## Search over biaxial strain in the (001) plane for a chosen mean nearest-neighbour distance of Na2GeO3 (Cmc2_1)

Runs with PBEsol in Quantum ESPRESSO are used to find the biaxial strain in the (001) plane at which Na2GeO3 (Cmc2_1) reaches a mean nearest-neighbour distance of 1.962 Å. A deviation of up to 0.003 Å is accepted. Calculations are available only at -3, -1.5, 0, +1.5 and +3 %.

The first run is at 0 %. It gives 1.934 Å.

A result that is too low calls for a change of setting. The change is chosen because stretching a crystal usually moves its atoms apart. +1.5 % is taken next. It yields 1.952 Å.

The straight line through the last two points gives +2.3 %. The nearest possible setting is +3 %. There the value is 1.964 Å.

This value is close enough to the target. The search is complete.